At which share of Zr replaced by Hf does the lattice parameter c of ZrPb2 (P2_1/m) come to 8.2210 Å, within 0.0090 Å? Calculations with PBEsol in the unnamed code are used to answer this. Calculations are available only at the following settings: 0, 25, 50, 75 and 100 %.

The first setting tried is 50 %, and the value there is 8.1560 Å.

Too low so far. To find out which way to move, a second run is made at 75 %, and it yields 8.1206 Å.

The last two runs, joined by a straight line, point to about 4 %. The nearest setting that can be used is 0 %, giving 8.2455 Å.

A linear estimate based on the last two runs gives about 15 %. Taking the nearest available setting, 25 %, the result is 8.2009 Å.

No setting meets the tolerance. The neighbouring settings 0 % and 25 % give results on either side of the target of 8.2210 Å, but neither is close enough. The nearer is 25 %, at 8.2009 Å, and linear interpolation between the two places the target at about 14 %.